# Dependence of the film height of Hg3AsSe4I (single layer) on biaxial strain in its plane

The aim is to find the biaxial strain in its plane for which Hg3AsSe4I (single layer) has a film height of 3.48 Å, to within 0.01 Å. Calculations with PBEsol, carried out in VASP, serve this purpose. For this purpose, computations are limited to the values 0, +0.5, +1 and +2 %.

An initial calculation at 0 % yields 3.53 Å.

At the limit of the range the value obtained was higher than required. The search therefore moves inward to +0.5 %, for which the calculation gives 3.50 Å.

According to a linear estimate from the last two runs, the target lies at about +0.83 %. The calculation is carried out at +1 %, the nearest available setting, and produces 3.48 Å.

The target is thereby reached within the tolerance, and the search closes after three runs.

The runs described above are listed in the following table in the order in which they were carried out.

| strain (%) | height (Å) |
|---|---|
| 0 | 3.53 |
| 0.5 | 3.50 |
| 1 | 3.48 |